### Finding the biaxial strain in the (001) plane that gives TiSi (Cmmm) a chosen volume per atom

We look for the biaxial strain in the (001) plane that brings the volume per atom of TiSi (Cmmm) to 13.832 Å³, within 0.040 Å³, using PBEsol calculations in Quantum ESPRESSO 7.5. Runs are possible only at the following settings: -4.5, -3, -1.5 and 0 %.

The search starts at 0 %, which gives 14.112 Å³. So far the value is too high, and stretching a crystal usually gives it more volume. Hence the next run uses -1.5 %. Result: 13.854 Å³. The result is close enough to 13.832 Å³, and the search is complete after two runs.